**Finding the share of Se replaced by S that gives BeSe (zinc blende) a target heat capacity at 300 K**

Search for BeSe (zinc blende): at what share of Se replaced by S is the heat capacity at 300 K equal to 18.6 J/(K·mol of atoms), within 0.1 J/(K·mol of atoms)? Each run is a PET-OMAD-S calculation in UPET. Runs are available only at 0, 25, 50, 75 and 100 %.

Starting at 50 % gives 19.1 J/(K·mol of atoms). That is too high. One run does not show which way to go. A second run is made at 0 %. It gives 19.8 J/(K·mol of atoms). A straight line through the two latest runs meets the target at about 86 %. At 75 %, the nearest setting, the run gives 18.7 J/(K·mol of atoms). This meets the target of 18.6 J/(K·mol of atoms). No further runs.